# Biaxial strain in the (001) plane and the volume per atom of ZrV2 (cubic Laves)

At which biaxial strain in the (001) plane does the volume per atom of ZrV2 (cubic Laves) reach 16.212 Å³, within 0.020 Å³? We answer this with AM05 calculations in SIESTA 5.4.2. Only the settings -2.4, -1.2, 0, +1.2 and +2.4 % are available for runs.

The search begins at −1.2 %, with a result of 15.991 Å³.
The value so far is too low. Since stretching a crystal usually gives it more volume, the next setting is 0 %, which gives 16.046 Å³.
The last two runs, joined by a straight line, point to about +3.6 %. The closest setting we can use is +2.4 %, giving 16.254 Å³.
The target lies between the results at 0 % and +2.4 %, so the next run is at +1.2 %. It gives 16.141 Å³.
No setting reaches the target. +1.2 % and +2.4 % are neighbouring settings whose results bracket 16.212 Å³, but neither lies within the tolerance. The closer one is +2.4 %, with 16.254 Å³. A straight line between the two results reaches the target at about +2.0 %.

The following table gives every run from this page in the order it was made.

```
strain (%)  volume per atom (Å³)
−1.2                      15.991
0                         16.046
2.4                       16.254
1.2                       16.141
```